Which of 16 crystals of space group P4mm has a c-axis Drude plasma energy of 5.6 eV, within 0.2 eV? We calculate the c-axis Drude plasma energy one candidate at a time with r2SCAN in the unnamed plane-wave code.

Below, each candidate is given with its Fermi velocity from prior calculations.

\begin{tabular}{lr}
\hline
candidate & mean Fermi velocity (×10⁵ m/s) \\
\hline
Cu2AgPt & 8.66 \\
TiCuRuW & 4.10 \\
TaAlCoPt & 3.77 \\
Cu2PtRh & 2.96 \\
IrRuSiGe & 5.56 \\
TiTaW2 & 4.27 \\
TiNbAlW & 2.76 \\
TiAlWMo & 3.11 \\
AlCuIrRu & 2.89 \\
NbGaRhRu & 4.03 \\
NbAlCuRh & 4.21 \\
PtRhMo2 & 5.05 \\
TiCuIrW & 2.70 \\
TaCuRhRu & 4.12 \\
PtRhIr2 & 5.08 \\
AlCu2Ag & 11.36 \\
\hline
\end{tabular}

Earlier results for crystals of space group P4mm show that a higher Fermi velocity mostly goes with a higher c-axis Drude plasma energy, which guides the choice of candidates.

First, TiTaW2 is calculated, yielding 5.3 eV.

Since the value lies below the target, we choose PtRhMo2, a crystal with a higher Fermi velocity (5.05 ×10⁵ m/s). It returns 4.3 eV.

Against expectation, the value for PtRhMo2 moved away from the target, showing that Fermi velocity is not all that counts. To raise the result, the search moves to a higher Fermi velocity with IrRuSiGe (5.56 ×10⁵ m/s), which gives 5.5 eV.

After three runs, this crystal is identified as the one sought.